Which of 12 crystals that contain hafnium has a formation energy of −0.9929 eV/atom, within 0.1000 eV/atom? You calculate the formation energy for one candidate at a time with r2SCAN in the unnamed code. Here is the known mean atomic mass of each candidate.

```
candidate           mean atomic mass (u)
ZrHfTi2N4 (P4/mmm)                    53
BaSrHf2O6 (P4/mmm)                    68
Sr2HfNbO6 (P4/mmm)                    54
HfTa3C4 (Pmmm)                        96
HfZn3Al2Ga (C2/m)                     71
HfZnBi (Pmmn)                        151
Hf3NbC4 (Pm-3m)                       85
ZrHf2VN4 (P3m1)                       69
Ba2HfTiSe6 (Fm-3m)                    97
HfNbSi (P3m1)                        100
K4HfCO6 (Imm2)                        37
ZrHf3N4 (Pmmm)                        85
```

Earlier results for crystals that contain hafnium show that a higher mean atomic mass mostly goes with a higher formation energy. We use this to choose the next candidate.

1. You start with HfZnBi, which gives 0.0188 eV/atom.
2. That is too high, so the next candidate has a lower mean atomic mass: HfNbSi, with 100 u. It gives −0.1696 eV/atom.
3. Too high, so you choose Hf3NbC4, whose mean atomic mass is lower at 85 u. The calculation gives −1.0375 eV/atom.

That matches the target of −0.9929 eV/atom, and the search ends after three runs.